This search covers 10 crystals of space group R-3m that contain silver. The goal is a minimum optical phonon frequency of 17.88 cm⁻¹ within 2.00 cm⁻¹, and we calculate candidates one at a time using SevenNet-l3i5 in SevenNet 0.13.0.

For each candidate, the mean nearest-neighbour distance from earlier calculations is as follows.

\begin{tabular}{lr}
\hline
candidate & mean nearest-neighbour distance (Å) \\
\hline
ErYAg6 & 2.98 \\
Cu3Ag2 & 2.61 \\
NiAg & 2.74 \\
EuAgO2 & 2.14 \\
YAgO2 & 2.14 \\
GaFe2Ag4Si & 2.75 \\
V2GaAg4Si & 2.76 \\
CrAgO2 & 2.05 \\
AgHF2 & 1.49 \\
AgBiS2 & 2.82 \\
\hline
\end{tabular}

Earlier results for crystals of space group R-3m that contain silver show that those with a larger mean nearest-neighbour distance mostly have a lower minimum optical phonon frequency, which helps choose where to look next. To start, we calculate NiAg and get 101.00 cm⁻¹. The value lies above the target, and AgBiS2, whose mean nearest-neighbour distance of 2.82 Å is larger, is tried next. The result is 48.61 cm⁻¹. The result is too high, so the next mean nearest-neighbour distance should be larger. ErYAg6 has 2.98 Å. It gives 18.78 cm⁻¹. That matches the target of 17.88 cm⁻¹, and the search ends after three runs.